Which of 11 crystals that contain cadmium had an effective electron mass of 0.07 mₑ, to within 0.01 mₑ, was determined by calculating one candidate at a time with PBEsol in Quantum ESPRESSO.

Values of the band gap, taken from earlier calculations, were available for all candidates and are listed below.

| candidate | band gap (eV) |
|---|---|
| MgCd2S3 (P3m1) | 1.47 |
| Cd4SiGeO8 (P2/m) | 0.81 |
| MgZn3CdS5 (R3m) | 1.60 |
| CdPbTe2 (R3m) | 0.84 |
| Cs6ZnCdCl10 (I-42m) | 3.83 |
| BaCd3F8 (Pm-3m) | 3.24 |
| CdGeP2 (I-42d) | 0.80 |
| Be4CdSe5 (I-4m2) | 2.22 |
| MgZn2CdS4 (Pm) | 1.77 |
| CdPbS2 (P3m1) | 1.07 |
| CsCdBr3 (P6_3/mmc) | 2.81 |

Earlier results for crystals that contain cadmium had shown that those with a larger band gap mostly had a larger effective electron mass. This guided the choice of candidates. Calculation began with Cs6ZnCdCl10, whose effective electron mass came out at 0.54 mₑ. Since the value was above the target, the search moved to a smaller band gap with CdGeP2, at 0.80 eV, which gave 0.07 mₑ. This crystal met the tolerance, and the search stopped after two runs.